We looked for the share of Hf replaced by Zr at which the volume per atom of CaHfTe3 (Pnma) comes to 30.240 Å³, allowing a tolerance of 0.020 Å³. Each run used PBEsol in CP2K. Calculations are available only at the following settings: 0, 25, 50, 75 and 100 %.

The first run, at 0 %, gives 30.159 Å³. The first run sat at one end of the available settings and its value came out too low. That leaves only the settings on one side, so the next run uses 25 %, which gives 30.244 Å³. That meets the target within the tolerance, which ends the search after two runs. By interpolation between the runs, the value would equal 30.240 Å³ at roughly 23.8 %.